Calculations with LDA in the unnamed plane-wave code serve to find the uniaxial strain along z that brings the energy above the undeformed crystal of ZnSiP2 (chalcopyrite) to 1.8 meV/atom, to within 0.4 meV/atom. Calculations are available only at -3, -2.25, -1.5 and -0.75 %, so the answer must be chosen from these settings.

At -3 %, the starting point, the result is 7.9 meV/atom. Because the energy rises as the crystal is deformed further, a value that is too high calls for a move to -1.5 %. That setting gives 2.0 meV/atom. This agrees with the target of 1.8 meV/atom within the tolerance, so the search ends after two runs.